At which biaxial strain in the (001) plane does the mean nearest-neighbour distance of PtO2 (Pnnm) come to 2.0339 Å, to within 0.0010 Å? Calculations with PET-OMat-S in UPET are used to answer this. Calculations are available only at the following settings: -2.4, -1.2, 0, +1.2 and +2.4 %.

The first run, at 0 %, gives 2.0265 Å. So far the result is too low. It is known that stretching a crystal usually moves its atoms apart. The search therefore moves to +2.4 %, which yields 2.0375 Å.

The straight line defined by the last two runs meets the target at approximately +1.6 %. The next run is therefore made at +1.2 %, the nearest available setting, giving 2.0343 Å. With this result inside the tolerance, the search is complete after three runs.